Which of 11 crystals that contain niobium has a density of states near the Fermi level of 0.608 states/eV per atom, within 0.020 states/eV per atom? The density of states near the Fermi level is calculated with PBEsol in GPAW, one candidate at a time. All calculations start from structures relaxed earlier with r2SCAN.

The candidates and their known mean atomic masses:

| candidate | mean atomic mass (u) |
|---|---|
| Sr2TiNbO6 (P4/mmm) | 41.2 |
| NbWSiC (Pmm2) | 79.2 |
| NbWMoSi6 (Imm2) | 60.1 |
| ZrNb3C4 (Pmmm) | 52.2 |
| NbWSi2C4 (P3m1) | 47.6 |
| NbIr (P4/mmm) | 142.6 |
| Nb2AlC (P6_3/mmc) | 56.2 |
| NbPb2BiO6 (P4/mmm) | 81.2 |
| TiNb2Mo5 (Cm) | 89.2 |
| HfNbC2 (P4/mmm) | 73.9 |
| TaNbSe5 (Pm) | 95.5 |

Among crystals that contain niobium, a higher mean atomic mass has mostly gone with a higher density of states near the Fermi level in earlier results. The search uses this as a guide.

The search starts with NbWSi2C4, which gives 0.372 states/eV per atom. Since the value is below the target, the search moves to a higher mean atomic mass. NbWSiC, at 79.2 u, yields 0.470 states/eV per atom. Too low. A crystal with a higher mean atomic mass is chosen, TaNbSe5 (95.5 u), and gives 0.615 states/eV per atom. With this result inside the tolerance, the crystal is identified and the search is complete after three runs.